The target is a shear modulus of 21 GPa, within 5 GPa. The candidates are 13 crystals of space group I4/mmm. One candidate at a time is calculated with PET-OMat-S in UPET.

Each candidate has a volume per atom from earlier calculations. These values are collected in the table.

```
candidate      volume per atom (Å³)
Ti2TaNbAl4Ru8                 14.47
YScGe                         23.43
Mg3H2Cl4                      22.36
ZrCr2N3                       10.28
HgPb4Se5                      29.01
Ni                            10.86
Ti3NbN4                       10.01
BaHfSb2                       32.31
Ti2CrN3                        9.34
Nb2VB3                        11.62
Co2NiCu                       11.08
YScPb                         27.54
Li2In5Ag                      22.07
```

Earlier results for crystals of space group I4/mmm show a trend. Those with a larger volume per atom mostly have a lower shear modulus. This guides the choice of candidate.

1. The calculation for YScGe comes first. Its shear modulus is 44 GPa.
2. The value is too high. The search moves to a larger volume per atom. For YScPb, with 27.54 Å³, the result is 33 GPa.
3. If the last two results are joined by a straight line, the target corresponds to a volume per atom of roughly 32.02 Å³. Among those not yet calculated, BaHfSb2 (32.31 Å³) is nearest, and the result is 18 GPa.

This crystal meets the target of 21 GPa. The search ends here.